In this exercise, the minimum direct gap of 12 crystals that contain strontium is calculated candidate by candidate with AM05 in Quantum ESPRESSO, until one is found at 3.875 eV within 0.080 eV. It should be mentioned that the crystal structures had been relaxed with PBE before these values were calculated.

For all candidates, the mean atomic mass is known in advance. The values are as follows.

| candidate | mean atomic mass (u) |
|---|---|
| SrCaTi2O6 (P4/mmm) | 31.9 |
| Sr2HfTiO6 (Amm2) | 49.8 |
| Sr3ZrSn2O9 (Cmmm) | 49.0 |
| SrHfO3 (cubic perovskite) | 62.8 |
| BaSrHf2O6 (P4/mmm) | 67.8 |
| Sr2HfTiO6 (Fm-3m) | 49.8 |
| SrHfO3 (I4/mcm) | 62.8 |
| SrCaSn2O6 (P4/mmm) | 46.1 |
| SrHfO3 (Cmcm) | 62.8 |
| Sr2ZrHfO6 (P4/mmm) | 54.1 |
| Sr2ZrHfO6 (Amm2) | 54.1 |
| SrLi2Ta2O7 (I4/mmm) | 47.9 |

Earlier results for crystals that contain strontium show that those with a higher mean atomic mass mostly have a larger minimum direct gap as well. This guides the choice of the next candidate. The first calculation, for SrCaSn2O6, yields a minimum direct gap of 1.913 eV. As the result is too low, we proceed to BaSrHf2O6, whose mean atomic mass of 67.8 u is higher. The calculation gives 3.925 eV. The result matches the target of 3.875 eV within the tolerance, so this is the crystal we were looking for.